# Finding the biaxial strain in the (001) plane at which Mn5Fe5Si2B4 (Cm) reaches a target net spin moment per atom

Calculations with PBEsol in VASP 6.6.1 are used to find the biaxial strain in the (001) plane at which the net spin moment per atom of Mn5Fe5Si2B4 (Cm) equals 1.011 μB to within 0.008 μB. Only the settings -3, -2, -1 and 0 % were available for the runs.

First, 0 % is tried, giving 1.048 μB.

A value that is too high at an end of the range leaves just one direction to go. So the search moves to -2 %. This run gives 0.955 μB.

Linear estimation from the last two runs gives about -0.8 %. Of the available settings, -1 % lies nearest, and it yields 1.006 μB.

With this value inside the tolerance, the search is complete after three runs.